The aim was to identify, among 15 crystals of four elements, a crystal whose mean nearest-neighbour distance equals 2.4356 Å to within 0.0300 Å. Calculations at the PBEsol level were run with VASP for one candidate at a time. The table below gives the previously known mean atomic mass of each candidate.

```
candidate     structure  mean atomic mass (u)
Na2SrGeS4         I-42m                 41.81
CsRbGeI6          F-43m                116.93
Sn2INF4            Pmmm                 56.79
Hf2SiGeO8            Pm                 48.81
Y3Sc2AlN6            Cm                 38.97
TiMnCu2S4         I-42m                 44.77
Ni2Cu3AgSn2         R3m                 81.66
ZnSnSeS            P3m1                 73.78
ZrTi2TaSi4         Fmmm                 60.03
SrTiFe2O6            R3                 34.32
La2CuP2Se         P-6m2                 80.38
Pt4Te3SeS4          R3m                114.19
GaAgTeSe     I2_12_12_1                 96.04
SiGeSb2O             Cc                 72.05
ZrTi2WSi4          Pmmm                 60.39
```

Among crystals of four elements, a higher mean atomic mass has mostly been found together with a larger mean nearest-neighbour distance in earlier results. The choice of the next candidate is guided by this. The search was started with ZrTi2TaSi4. Its mean nearest-neighbour distance was found to be 2.6323 Å. Since the last result was too high, a candidate with a lower mean atomic mass was taken. For Na2SrGeS4 (41.81 u), 2.4418 Å was obtained. Na2SrGeS4 gives 2.4418 Å and thereby meets the target. The search was ended after two runs.